**Finding the share of Ni replaced by Pt that gives MnFeNi5Pd (Amm2) the wanted volume per atom**

Question: at which share of Ni replaced by Pt does MnFeNi5Pd (Amm2) reach a volume per atom of 13.348 Å³, to within 0.200 Å³? The answer comes from MACE-MPA-0 calculations run in MACE. Keep in mind that results exist only at 0, 40, 60, 80 and 100 %.

The first run, at 100 %, gives 15.086 Å³. An extreme setting was tried first. The value there is too high. Only one direction is left open. Setting 60 % is run next. It yields 13.914 Å³. Going by a straight line through the last two runs, the target should be at about 41 %. Running at the nearest setting, 40 %, gives 13.302 Å³. With 13.302 Å³ at 40 %, the target of 13.348 Å³ is met after three runs.

All runs mentioned so far are collected below, in the order they were carried out.

| share replaced (%) | volume per atom (Å³) |
|---|---|
| 100 | 15.086 |
| 60 | 13.914 |
| 40 | 13.302 |